The question was at which biaxial strain in the (001) plane the strain normal to the plane of In4SeS3 (P1) reaches -0.393 %, to within 0.050 %. I've tried to answer it with r2SCAN+D3(BJ) calculations in VASP 6.6.1. The set-up only allows runs at -1.5, -0.75, +0.75 and +1.5 %, so I can't check any intermediate values.

The first run, at +0.75 %, gave -0.260 %.

So far the value had come out too high. As a crystal that is stretched in a plane usually gets thinner across it, the sensible next step was +1.5 %, and that run gave -0.501 %.

None of the available settings gets within the tolerance. The target of -0.393 % sits between the results for +0.75 % and +1.5 %, adjacent settings, and the better of them is +1.5 % with -0.501 %. A linear interpolation suggests the target would be reached at about +1.16 %.